Searching crystals that contain hydrogen for a target band gap

We calculate the band gap of 10 crystals that contain hydrogen one by one with G0W0@PBE in ABINIT until one reaches 5.65 eV within 0.06 eV. The crystal structures come from an earlier relaxation with PBE+D3(BJ).

Each candidate comes with a known mean atomic mass, collected in the table below.

\begin{tabular}{lrr}
\hline
candidate & structure & mean atomic mass (u) \\
\hline
Na3HI2 & P4/mmm & 54 \\
CaHBr & P4/nmm & 40 \\
MgH2O2 & P-3m1 & 12 \\
CdH2O2 & P3m1 & 29 \\
Rb3HI2 & P4/mmm & 85 \\
HC & P-3m1 & 7 \\
NaHO & P4/nmm & 13 \\
Cs3HI2 & P4/mmm & 109 \\
K3HI2 & P4/mmm & 62 \\
Ca2H2BrCl & P4mm & 33 \\
\hline
\end{tabular}

The choice follows a trend from earlier results for crystals that contain hydrogen: where the mean atomic mass is higher, the band gap is mostly smaller.

The search starts at Cs3HI2, whose band gap is 4.92 eV.

To bring the result up, we take a crystal with a lower mean atomic mass, namely Rb3HI2 at 85 u. Its result is 5.26 eV.

From a linear estimate through the last two results, the target lies at a mean atomic mass of about 57 u. The closest remaining crystal, Na3HI2 (54 u), gives 5.69 eV.

The calculation for Na3HI2 gives 5.69 eV, which meets the target. The search takes three runs.